## Locating the strain along [0001] under uniaxial stress at which Li3As (P6_3/mmc) attains a given volume per atom

For Li3As (P6_3/mmc), the question is which strain along [0001] under uniaxial stress brings the volume per atom to 16.38 Å³, within 0.02 Å³. This is answered by calculations with PET-OMat-S in UPET. Runs are limited to 0, +1, +2 and +3 %, and no intermediate settings are available.

Starting at +1 %, we obtain 16.23 Å³. Physically, stretching a crystal usually gives it more volume. As the value so far is too low, the next run was made with +3 %, which yields 16.53 Å³. The last two results define a straight line that meets the target at about +2.0 %. At +2 %, the nearest setting available, the value is 16.38 Å³. This agrees with the target of 16.38 Å³ within the tolerance, and the search ends after three runs.